At what share of Na replaced by K does the lattice parameter a of Na2O (antifluorite) come to 6.1500 Å, within 0.0300 Å? Calculations with PET-OMAD-S in UPET will settle this. We should keep in mind that runs can only be made at the following settings: 0, 25, 62.5, 87.5 and 100 %.

The first run, at 25 %, gives 5.8030 Å. We are too low, but one run does not show which direction raises the value. A second run at 62.5 % gives 6.0871 Å. That moved toward the target without reaching it. The next run is further on, at 100 %, and gives 6.3323 Å. The target lies between the results at 62.5 % and 100 %, so we try 87.5 %, which lies between them. It gives 6.2513 Å. No setting delivers a result within the tolerance. The target of 6.1500 Å is bracketed by the adjacent settings 62.5 % and 87.5 %, but neither one is close enough. We therefore report 62.5 %, with 6.0871 Å, as the nearest, and note that a linear estimate puts the target at about 72 %.